### Finding the biaxial strain in the (001) plane that gives ZnPt (P4/mmm) a chosen density

For ZnPt (P4/mmm), what biaxial strain in the (001) plane gives a density of 15.06 g/cm³ within 0.03 g/cm³? Calculations with MACE-MPA-0, done in MACE 0.3.16, will tell us. Only a fixed set of settings is available for the runs, namely -3.6, -2.4, -1.2 and 0 %.

We begin at 0 % and obtain 14.83 g/cm³.

The result so far is too low. Since stretching a crystal usually lowers its density, the next setting should lie on the side that corrects this, so we ran -2.4 %, which gave 15.12 g/cm³.

With the target between the values found at -2.4 % and 0 %, -1.2 % is a sensible next choice, as it lies between them. It yields 14.98 g/cm³.

No available setting gives a result within the tolerance. The neighbouring settings -2.4 % and -1.2 % bracket the target of 15.06 g/cm³, yet both miss it. Of the two, -2.4 % comes closest, at 15.12 g/cm³. Interpolating linearly between them, we would expect the target near -1.9 %.

The next table gathers the runs from this section in the sequence in which they were done.

```
strain (%)  density (g/cm³)
0                     14.83
-2.4                  15.12
-1.2                  14.98
```